The task is to determine at which biaxial strain in the (0001) plane the strain normal to the plane of PtRh (R-3m) comes to -0.69 % within 0.10 %. Each run is a PBE calculation in CP2K 2026.2. Only the settings -1.6, -0.8, +0.8 and +1.6 % are open to calculation, so the search proceeds over this list alone.

Our first run is made at -1.6 %, and it gives 1.36 %. So far the value is too high. Since a crystal that is stretched in a plane usually gets thinner across it, the next setting should lie on the side that corrects this, and we therefore try +0.8 %, which gives -0.64 %. The result is within the tolerance of the target, so we stop here, having made two runs.